Which of the 13 films with (11-20) faces has a surface energy within 0.1 J/m² of 1.6 J/m²? I calculated the candidates in turn with PET-OMat-S, using UPET 0.3.1. The table below gives the mean nearest-neighbour distance of the candidates, taken from earlier calculations.

```
candidate,crystal structure,film,mean nearest-neighbour distance (Å)
CrB2(11-20),P6/mmm,7.4 Å,1.871
LuRuS2(11-20),R-3m,5.8 Å,2.442
MgCdS2(11-20),R3m,6.1 Å,2.435
In3AsP2(11-20),P3m1,4.2 Å,2.541
CoAg2Sn2(11-20),P-6m2,6.6 Å,2.670
NaYS2(11-20),R-3m,8.0 Å,2.666
Ti4CrFe2Ni(11-20),R3m,8.5 Å,2.461
HfSiC2(11-20),P6_3mc,5.0 Å,1.911
InHg(11-20),R-3m,11.1 Å,3.080
MoSiC2(11-20),R3m,9.3 Å,1.890
ZrBeSi(11-20),P6_3/mmc,5.6 Å,2.369
Al2PN(11-20),R3m,3.4 Å,1.937
Cd5Te4S(11-20),R3m,4.6 Å,2.701
```

The choice of the next candidate is guided by earlier results for films with (11-20) faces, in which a larger mean nearest-neighbour distance mostly coincided with a lower surface energy.

The first candidate is LuRuS2(11-20), with a calculated surface energy of 0.7 J/m². That is too low, so the next candidate should have a smaller mean nearest-neighbour distance: HfSiC2(11-20), at 1.911 Å. It gave 1.6 J/m². That matches the target of 1.6 J/m², so this crystal is the one looked for.